# Finding the share of Ge replaced by Ga that gives Si4Ge2C (Cm) a set lattice parameter b

The task: find the share of Ge replaced by Ga that gives Si4Ge2C (Cm) a lattice parameter b of 3.6521 Å, within 0.0040 Å. We calculate with PET-OMAD-S in UPET 0.3.1. Our data set gives results at 0, 8.33, 12.5 and 25 % only.

Run one uses 8.33 % and yields 3.6403 Å. The result lies too low. A single run cannot show the trend. We test 25 % and get 3.5701 Å. The value moves away from the target. We go the other way, to 0 %. The result is 3.6515 Å. This lies within the tolerance of the target, so the search ends.